Matching a required Debye temperature within crystals of space group Pm-3m that contain sulfur

The task in this entry is to find, among 13 crystals of space group Pm-3m that contain sulfur, one whose Debye temperature is 312.4 K within 8.0 K. Each candidate is calculated separately with PBEsol in VASP.

From earlier calculations, the candidates have the mean nearest-neighbour distances shown here.

| candidate | mean nearest-neighbour distance (Å) |
|---|---|
| Sc3PbS4 | 2.6855 |
| Sr4TeS3 | 3.0828 |
| Sr4SeS3 | 3.0184 |
| Y3ScS4 | 2.6985 |
| Li8Se3S | 2.5132 |
| Ba4Se3S | 3.2495 |
| YPb3S4 | 2.9075 |
| La4P3S | 2.9665 |
| Mg4Se3S | 2.6924 |
| Sr3PbS4 | 2.9777 |
| BaSr3S4 | 3.0403 |
| Ba4SO3 | 2.8851 |
| Mg3PbS4 | 2.7156 |

The choice is guided by a trend seen earlier for crystals of space group Pm-3m that contain sulfur. Where the mean nearest-neighbour distance is larger, the Debye temperature is mostly lower.

I start with Y3ScS4 and obtain 399.4 K. Too high. I therefore pick La4P3S, whose mean nearest-neighbour distance is larger at 2.9665 Å, and obtain 332.1 K. A linear estimate from the last two results places the target near a mean nearest-neighbour distance of 3.0449 Å. The closest remaining candidate is BaSr3S4 (3.0403 Å). It gives 309.4 K. This crystal meets the target of 312.4 K, so the search ends here.